**Tuning the lattice parameter a of GaAlN2 (R-3m) by pressure**

To pin down the pressure at which GaAlN2 (R-3m) had a lattice parameter a of 2.9041 Å, within 0.0020 Å, a series of PET-OMat-S runs was made in UPET 0.3.1. Only a fixed set of settings was available for the simulations: 0, 3, 6 and 12 GPa.

The first run, at 6 GPa, gave 2.9245 Å. With the current value too high, the search drew on a basic fact: pressure usually shortens the lattice parameters. Following it, the next run was made at 12 GPa and gave 2.9049 Å. The value was within the tolerance of the target, which ended the search after two runs.